For Y2O3 (R-3c), we want the share of Y replaced by Ga that gives a band gap of 6.809 eV within 0.100 eV. Calculations with PBE0@PBE in GPAW settle this. The structures used here come from an earlier relaxation with PBE. We can run the calculations at 0, 25, 50, 75 and 100 %, and at no other settings.

Our first run is at 25 %. It yields 6.488 eV. The result lies too low. A single run shows no direction, so we add one at 0 %, giving 6.869 eV. That is close enough to the target of 6.809 eV, and the search stops. By interpolation, the setting for exactly 6.809 eV is about 3.9 %.